Among 10 crystals that contain phosphorus, we look for a minimum direct gap of 1.42 eV within 0.07 eV. Candidates are run one after another with PBEsol in Quantum ESPRESSO 7.5. Structural relaxation was done separately, with r2SCAN. Each candidate's mean atomic mass is known beforehand and given below.

| candidate | structure | mean atomic mass (u) |
|---|---|---|
| BPO4 | I-4 | 17.6 |
| InP | wurtzite | 72.9 |
| GaP | wurtzite | 50.3 |
| AlInP2 | R3m | 50.9 |
| BP | wurtzite | 20.9 |
| AlP | wurtzite | 29.0 |
| BaCdPF | P4/nmm | 74.9 |
| Al2InP3 | Pmm2 | 43.6 |
| B6P | R-3m | 13.7 |
| AlGa2As2P | Pm | 57.9 |

For crystals that contain phosphorus, earlier results mostly pair a higher mean atomic mass with a smaller minimum direct gap. Candidates are picked with this in mind. First up is InP: 0.56 eV. With the result too low, we turn to AlGa2As2P, which has a lower mean atomic mass (57.9 u). Result: 1.13 eV. A straight line through the last two results puts the target at a mean atomic mass of about 50.3 u. Of the candidates left, GaP comes nearest with 50.3 u, and it gives 1.28 eV. A linear estimate based on the last two results gives a mean atomic mass of about 43.2 u. Of the remaining crystals, Al2InP3 is closest at 43.6 u, and its result is 1.46 eV. That matches the target of 1.42 eV, and the search among crystals stops here.